The task: find one of 12 point defects in crystals that contain niobium whose defect formation energy is 1.58 eV, within 0.30 eV. We calculate candidates one by one with r2SCAN in VASP 6.6.1.

Here is the maximum shift of a host atom of each candidate, as known from earlier calculations.

| candidate | crystal structure | defect | max. shift of a host atom (Å) |
|---|---|---|---|
| ZrNbCN | R3m | Nb vacancy, cell of 27 atoms | 0.138 |
| Li7NbO6 | R3 | Li vacancy (site 3 of 3), cell of 27 atoms | 0.150 |
| NbPbO3 | cubic perovskite | O vacancy, cell of 39 atoms | 0.331 |
| TiNbAl5Cu | P4/mmm | Al-on-Ti antisite, cell of 32 atoms | 0.062 |
| TiNb2MoN4 | P3m1 | Nb-on-Mo antisite, cell of 32 atoms | 0.018 |
| TaNb2AlW4 | P4/mmm | W-on-Al antisite, cell of 32 atoms | 0.064 |
| Ta2NbVC4 | Pmm2 | V vacancy, cell of 31 atoms | 0.158 |
| TaNbW2 | Pmmm | Ta vacancy, cell of 31 atoms | 0.110 |
| Ta2NbC3 | P-3m1 | C interstitial, cell of 25 atoms | 0.280 |
| TiNbMoSi6 | P2 | Nb-on-Ti antisite, cell of 36 atoms | 0.033 |
| Nb3Ga2 | P4/mbm | Ga vacancy, cell of 29 atoms | 0.119 |
| HfNbC2 | R-3m | Nb vacancy, cell of 27 atoms | 0.112 |

Earlier results for point defects in crystals that contain niobium show that those with a larger maximum shift of a host atom mostly have a higher defect formation energy. We use this to guide the choice.

We start with the W-on-Al antisite in TaNb2AlW4. The result is -0.98 eV. The result lies below the target. The next candidate needs a larger maximum shift of a host atom. We take the Li vacancy in Li7NbO6 (0.150 Å) and get 4.57 eV. A straight line through the last two results puts the target at a maximum shift of a host atom of about 0.104 Å. The Ta vacancy in TaNbW2 comes nearest among those left, with 0.110 Å. It gives 3.72 eV. The search ends here without a match. The results so far and the search rule place the wanted maximum shift of a host atom between 0.064 Å and 0.110 Å. No untried candidate falls in that range. The closest result is that of the Ta vacancy in TaNbW2, with 3.72 eV.